The task is to find the pressure at which the lattice parameter c of SiSnPbC (Cm) reaches 5.854 Å, to within 0.003 Å. Calculations with PET-MAD-S 1.6 in UPET 0.3.1 are used to answer it. Calculations can only be run at the following settings: 0, 0.5, 1 and 1.5 GPa.

We began at 1 GPa, which gives 5.835 Å. The result stands too low, and pressure usually shortens the lattice parameters. On that basis 0.5 GPa is chosen next and gives 5.855 Å. That lies within tolerance, and no further runs are needed. Interpolated between runs, the setting for exactly 5.854 Å is approximately 0.525 GPa.